# Search over share of Cu replaced by Ag for the maximum zone-centre vibration frequency of In3Cu4Sn (Pmm2)

The aim was a maximum zone-centre vibration frequency of 159.60 cm⁻¹ for In3Cu4Sn (Pmm2), with a tolerance of 1.00 cm⁻¹, reached by varying the share of Cu replaced by Ag. All runs were done in UPET 0.3.1 at the PET-OMat-S level. Runs were available for 25, 50, 75 and 100 %, and only for these.

At 75 %, the starting point, the result was 155.56 cm⁻¹. Too low so far. The direction could not be told from one run, so a run at 25 % was added, which gave 178.83 cm⁻¹. With the target between the values at 25 % and 75 %, the setting 50 % was chosen from between them. It gave 159.21 cm⁻¹. The search ended here, since the result was within the tolerance. An interpolation between the runs placed exactly 159.60 cm⁻¹ near 49.5 %.

The table below lists each run described above, in chronological order.

| share replaced (%) | max. vibration at Γ (cm⁻¹) |
|---|---|
| 75 | 155.56 |
| 25 | 178.83 |
| 50 | 159.21 |